## The biaxial strain in the (0001) plane required for a prescribed mean nearest-neighbour distance in CdPbSeS (R3m)

For CdPbSeS (R3m), I determine with r2SCAN+rVV10 calculations in VASP 6.6.1 the biaxial strain in the (0001) plane at which the mean nearest-neighbour distance comes to 2.8231 Å within 0.0020 Å. I could only run calculations at -1.5, 0, +1.5 and +3 %, so the answer is restricted to these settings.

My first run, at −1.5 %, gives 2.8115 Å. At this point my result was too low. It is known that stretching a crystal usually moves its atoms apart, so the next setting I chose was +1.5 %, and it yielded 2.8361 Å. From a linear estimate based on the last two runs, I expect the target near −0.1 %. I run the closest available setting, 0 %, and obtain 2.8244 Å. The result agrees with 2.8231 Å within the tolerance, which concluded the search. In total I made three runs.